The question here is which of the 10 crystals that contain sodium comes to an effective hole mass of 0.8 mₑ, to within 0.1 mₑ. Calculations are done one candidate at a time, with LDA in CP2K 2026.2. The calculations use structures previously relaxed with a different method, PBEsol.

Values of band gap from earlier calculations are listed for every candidate below.

| candidate | structure | band gap (eV) |
|---|---|---|
| Na5YSe2S2 | P2_1 | 2.3 |
| NaLaZn2Cd2P4 | Pm | 0.6 |
| Na3V6N11 | P4bm | 0.8 |
| NaSc2AgO4 | C2/m | 2.3 |
| Na2In2Se3S | Cm | 1.0 |
| Na2In2SeS3 | Cm | 1.2 |
| NaAgCl2 | P4/mmm | 0.9 |
| Na5InSe2S2 | P2_1 | 1.5 |
| NaLaZn3CdP4 | Pm | 0.4 |
| Na5AlSe2S2 | P2_1 | 2.1 |

Earlier work on crystals that contain sodium suggests that their band gaps and effective hole masses mostly rise together, a larger band gap going with a larger effective hole mass. That guided the selection here.

NaLaZn3CdP4 is calculated first and gives 0.3 mₑ.

Too low. Moving to a larger band gap, the search takes NaAgCl2, at 0.9 eV, which returns 0.6 mₑ.

On a linear estimate the target corresponds to a band gap of about 1.2 eV. Among those left, Na2In2SeS3 lies closest with 1.2 eV. Its result is 0.7 mₑ.

The search ends with this crystal, whose result is within the tolerance.